SrTi2GeO6 (P4/mmm): the pressure required for a given lattice parameter c

It was to be found at which pressure the lattice parameter c of SrTi2GeO6 (P4/mmm) comes to 7.6459 Å, within 0.0040 Å. For this, calculations were run with PBEsol in the unnamed plane-wave code. The settings at which runs are possible are limited to 0, 2, 4 and 6 GPa.

The first run, at 0 GPa, gave 7.7227 Å.

So far the value is too high. The next setting, 2 GPa, was picked on the side indicated by the fact that pressure usually shortens the lattice parameters, and it gave 7.6968 Å.

A straight line through the last two runs reaches the target at about 5.9 GPa. The nearest available setting, 6 GPa, was run next and gave 7.6481 Å.

The tolerance is met by this value, so the search was concluded.